We look for the biaxial strain in the (110) plane that brings the density of TlCl (rock salt) to 6.105 g/cm³, within 0.010 g/cm³, using AM05 calculations in ABINIT 10.8.3. Runs are possible only at the following settings: -2, -1, 0, +1 and +2 %.

The search starts at +2 %, which gives 5.858 g/cm³.

So far the value is too low, and stretching a crystal usually lowers its density. Hence the next run uses 0 %. Result: 5.975 g/cm³.

The last two runs give a linear estimate of about −2.2 %. At −2 %, the nearest available setting, the result is 6.101 g/cm³.

This matches the target of 6.105 g/cm³ within the tolerance, so the search ends after three runs.